Among 10 crystals of space group P-6m2 that contain fluorine, we look for one with a density of 4.97 g/cm³, within 0.20 g/cm³. The density is calculated for one candidate at a time with rev-vdW-DF2 in CP2K.

The following table shows the mean atomic mass of each candidate, a property available before the search begins.

| candidate | mean atomic mass (u) |
|---|---|
| TaSbAs2F2 | 81.76 |
| VSbAs2F2 | 60.09 |
| ReAsF | 93.38 |
| NbPF | 47.63 |
| MoPF | 48.64 |
| NbSbAs2F2 | 67.08 |
| WPF | 77.94 |
| WAsF | 92.59 |
| ScZn2Se3F | 61.66 |
| WSbF | 108.20 |

For crystals of space group P-6m2 that contain fluorine, earlier results suggest a useful rule: where the mean atomic mass is higher, the density is mostly higher too. This helps decide which candidate to try.

For NbSbAs2F2, tried first, the density is 6.11 g/cm³. This is too high, so the next candidate should have a lower mean atomic mass: VSbAs2F2, with 60.09 u. It gives 5.81 g/cm³. The result is above the target. Turning to a crystal with a lower mean atomic mass, we pick MoPF (48.64 u) and get 5.43 g/cm³. To bring the value down toward the target, we take NbPF, with a lower mean atomic mass of 47.63 u. Its result is 4.99 g/cm³. The value now falls within the accepted range around the target, so this is the crystal the search was after.